This section identifies a crystal among 11 crystals of four elements whose density equals 3.95 g/cm³ within 0.10 g/cm³. Each candidate is calculated in turn with SevenNet-0 in SevenNet. The following table gives the known mean atomic mass of each candidate.

| candidate | mean atomic mass (u) |
|---|---|
| CsLaPb2O6 (P4/mmm) | 78 |
| Ba2ZrRuO6 (P4/mmm) | 56 |
| LaLuAl2O6 (Pmma) | 46 |
| SiGeSn2O8 (C2) | 39 |
| Ba2BiSbO6 (C2/m) | 70 |
| MgZn2CdO4 (Cm) | 41 |
| ScGaCu2O4 (P312) | 38 |
| MgZnB4C4 (P2/m) | 18 |
| HfTiPb2Se6 (Pmm2) | 111 |
| Li2Ga2SO3 (Pc) | 29 |
| LaScAg2O4 (P2/m) | 58 |

Earlier results for crystals of four elements show that those with a higher mean atomic mass mostly have a higher density, and this guides the choice of candidates.

For Ba2ZrRuO6, the first candidate, the calculation gives 6.45 g/cm³. This is too high, so we turn to a crystal with a lower mean atomic mass: MgZnB4C4, with a mean atomic mass of 18 u, gives 3.20 g/cm³. From a straight line through the two most recent results, the target corresponds to a mean atomic mass of about 27 u. The closest remaining crystal is Li2Ga2SO3 (29 u), with a result of 3.67 g/cm³. A linear estimate from the last two results places the target near a mean atomic mass of 36 u. The nearest remaining candidate, ScGaCu2O4 with 38 u, yields 5.17 g/cm³. After four runs, we close the search without a suitable crystal. To meet the target of 3.95 g/cm³, the crystal needs a mean atomic mass between 29 u and 38 u according to the data and the search rule. No remaining candidate falls in this interval, and Li2Ga2SO3 comes closest at 3.67 g/cm³.